Identification of a crystal with a given minimum direct gap among crystals that contain silicon

This entry searches 11 crystals that contain silicon for a minimum direct gap of 3.2 eV, allowing a deviation of 0.2 eV. Each candidate is calculated separately with PBEsol in VASP 6.6.1.

Listed below is the mean nearest-neighbour distance of each candidate, as found in earlier calculations.

| candidate | mean nearest-neighbour distance (Å) |
|---|---|
| Zr3Si6Ge3N16 (P1) | 1.774 |
| InSiP (R3m) | 2.417 |
| Ag2SiO3 (Cmcm) | 1.805 |
| SiO2 (P2_13) | 1.615 |
| SiS2 (C2) | 2.136 |
| Hf2SiGeO8 (P2/m) | 1.891 |
| Si3Sn (R3) | 2.415 |
| LuAlSi2O7 (C2/c) | 1.703 |
| Si2CO6 (C222) | 1.482 |
| MgZnSiO4 (I2_12_12_1) | 1.739 |
| ScTaSi2O8 (I-4m2) | 1.704 |

The selection is guided by a trend found earlier for crystals that contain silicon: those with a larger mean nearest-neighbour distance tend to have a smaller minimum direct gap.

The first calculation concerns LuAlSi2O7, and the result is 4.3 eV.

The value lies above the target. The search therefore turns to Hf2SiGeO8, whose mean nearest-neighbour distance of 1.891 Å is larger, and obtains 1.7 eV.

Drawing a straight line through the last two points, one expects the target at a mean nearest-neighbour distance of roughly 1.783 Å. Zr3Si6Ge3N16, with 1.774 Å, lies nearest to this and yields 2.8 eV.

A straight line through the last two results places the target at a mean nearest-neighbour distance of about 1.731 Å. Of the remaining candidates, MgZnSiO4 comes nearest (1.739 Å), and it gives 3.5 eV.

The search ends without a match. From the results so far and the rule that guided the search, the wanted crystal should have a mean nearest-neighbour distance between 1.739 Å and 1.774 Å. None of the untried candidates falls in that range. The closest result was that of MgZnSiO4, at 3.5 eV.